Which of these 13 crystals of space group Cm has a mean nearest-neighbour distance of 2.6582 Å, within 0.0200 Å? Each candidate is calculated in turn, with PBE in CP2K 2026.2. The mean atomic mass of each candidate is already known:

```
candidate    mean atomic mass (u)
AlGaSe3                        67
Al2GaN3                        28
MnZn5Te4Se2                    88
ScBiO3                         60
Ba3SrPb4                      166
CuAgGeTe3                     104
SnGeSiC                        58
Nb4C4N                         48
Ga3In2As2P3                    68
Al3Ga2As3N2                    47
TaAgW3                        168
Hf2TaVC2                      102
Si2Ge3Sn3                      79
```

Among crystals of space group Cm, earlier results link the two properties. When the mean atomic mass is higher, the mean nearest-neighbour distance is mostly larger. The choice follows this.

1. For Hf2TaVC2, the first candidate, the calculation gives 2.1494 Å.
2. The last result is too low. So a crystal with a higher mean atomic mass is next: TaAgW3, with 168 u. It gives 2.7258 Å.
3. By a linear estimate the target lies at a mean atomic mass near 160 u. Among those left, Ba3SrPb4 is closest (166 u). Its result: 3.4177 Å.
4. Ba3SrPb4 breaks the rule of thumb. Its result lies further from the target. Other factors besides the mean atomic mass matter. The search continues. Since the result is too high, the next candidate has a lower mean atomic mass. This is CuAgGeTe3, with 104 u. Its result: 2.6465 Å.

This crystal matches the target 2.6582 Å. The search stops after four runs.